### Which biaxial strain in the (001) plane gives Ti2N (I4_1/amd) the wanted volume per atom

The task was to set the biaxial strain in the (001) plane so that Ti2N (I4_1/amd) had a volume per atom of 12.241 Å³, within 0.020 Å³. Calculations with GFN1-xTB in tblite answered it. Runs were possible only at -3, -1.5, 0 and +1.5 %.

The first run was at +1.5 %. It gave 12.345 Å³.

So far the result was too high. It is known that stretching a crystal usually gives it more volume. That pointed to 0 % as the next setting. The run gave 12.239 Å³.

That met the tolerance. The search was over after two runs.

The runs, interpolated, put exactly 12.241 Å³ at about +0.03 %.